For NiPdGe (P4/nmm), the thickness of a film with (100) faces is changed until the density of states near the Fermi level comes to 0.38 states/eV per atom, within 0.01 states/eV per atom. Method: PBE. Program: Quantum ESPRESSO. Runs are available only at 3.6, 5.5, 7.3 and 9.1 Å.

Starting at 7.3 Å gives 0.48 states/eV per atom.

That is too high. One run does not show which way to go. A second run is made at 5.5 Å. It gives 0.51 states/eV per atom.

Wrong direction. So the next run is at 9.1 Å, on the other side. Result: 0.38 states/eV per atom.

This meets the target of 0.38 states/eV per atom. No further runs.